Aim: the share of As replaced by Sb that brings the lattice parameter c of Al6As5P (Pm) to 10.157 Å, within 0.040 Å. Method: PET-OMat-S in UPET. My calculations are restricted to the settings 0, 40, 60, 80 and 100 %, so I cannot evaluate any value in between.

Run 1 is at 100 %. It gives 10.573 Å. I began at the extreme setting of the range. That result was above the target, which leaves only the settings on one side. With 80 % I get 10.430 Å. A straight line through the last two runs reaches the target at about 42 %. The nearest available setting is 40 %, which gives 10.159 Å. This is within the tolerance, so I stop here.